The task was to find which of 10 crystals that contain silicon has a maximum zone-centre phonon frequency without LO shift of 359 cm⁻¹, within 20 cm⁻¹. The maximum zone-centre phonon frequency without LO shift was calculated for one candidate at a time with PBE in CP2K.

The mean atomic mass of each candidate was already known and is listed below.

```
candidate         mean atomic mass (u)
Si2Ge2PbC (Imm2)                  70.1
Si3Ge4Pb (Amm2)                   72.7
TaVSi2 (Pmmm)                     72.0
Cd7Si (P4/mmm)                   101.9
TiSi2SnO8 (Pmmm)                  29.2
Pt2Si (I4/mmm)                   139.4
SiGe (Pmma)                       50.4
Si5Sn3 (Pm)                       62.1
Si3GeSn2 (Imm2)                   65.7
NiPdSi4 (R-3m)                    46.2
```

Previous results for crystals that contain silicon had shown that a higher mean atomic mass was mostly accompanied by a lower maximum zone-centre phonon frequency without LO shift, and the next pick was based on this.

A first calculation for Si3GeSn2 returned 411 cm⁻¹.

Too high. The next candidate, TaVSi2, had a higher mean atomic mass (72.0 u) and gave 411 cm⁻¹.

To bring the value down, a higher mean atomic mass was needed. Si3Ge4Pb, at 72.7 u, was calculated and returned 367 cm⁻¹.

This crystal fulfilled the target, 359 cm⁻¹, and the search ended after three runs.